The question is at which strain along [111] under uniaxial stress the volume per atom of SrNbO3 (cubic perovskite) reaches 13.061 Å³, within 0.004 Å³. Calculations with PBEsol in VASP 6.6.1 answer it. Runs could be performed at 0, +0.8, +1.6 and +2.4 % and at no other settings.

The initial run at 0 % yields 12.977 Å³. The result is too low, and because stretching a crystal usually gives it more volume, the search moves to +1.6 %, where the value is 13.034 Å³. Drawn through the last two runs, a straight line meets the target at about +2.36 %. The next run is at +2.4 %, the nearest setting, and gives 13.062 Å³. This is close enough to the target, and three runs suffice.